The question is what strain along [100] under uniaxial stress brings the uniaxial stress of Zr2HfO6 (C2) to −0.5 GPa, give or take 0.1 GPa. It is settled by PBEsol calculations in VASP 6.6.1. The available settings are -2.4, -1.2, +1.2 and +2.4 %, and no others.

Starting at −2.4 %, the value comes out at −0.9 GPa. The value so far is too low. Since more stretching needs more tensile stress, the next setting is −1.2 %, on the side this points to. It gives −0.4 GPa. This lies close enough to the target of −0.5 GPa, and the search stops after two runs. Interpolated between runs, the value would be exactly −0.5 GPa at about −1.44 %.